We search 14 crystals that contain cadmium for one with a bulk modulus of 130.2 GPa within 5.0 GPa, calculating bulk modulus with SevenNet-0+D3(BJ) in SevenNet 0.13.0 for one candidate at a time. Earlier calculations give the formation energy of each candidate:

```
candidate      structure  formation energy (eV/atom)
CsCdCO3F           P-6m2                       −1.75
Mg10ZnCdO12          P-1                       −2.57
MgCd2Cl6           P-31m                       −1.51
HgCdTe2               Cm                       −0.23
Zn3CdO4               Cm                       −1.35
CdAl2O4           spinel                       −2.53
Mg2ZnCd2HgO6          Cm                       −1.52
MgCdHg2Te4            Pm                       −0.34
Zn2BeCdTe2Se2       Cmm2                       −0.48
Mg2CdSnO4             Pm                       −1.86
In2Cd3GeO8            Cm                       −1.41
Cd2SiGeO6             R3                       −1.81
MgCdGeSnO6            R3                       −1.88
Ga2CdO4           spinel                       −1.73
```

Previous results for crystals that contain cadmium establish a tendency for the bulk modulus to be lower where the formation energy is higher. The search makes use of this.

The first calculation, for Ga2CdO4, yields 169.1 GPa. Since the result is too high, the next candidate has a higher formation energy. Zn3CdO4, with −1.35 eV/atom, gives 128.3 GPa. This is the crystal that was sought, and the search ends.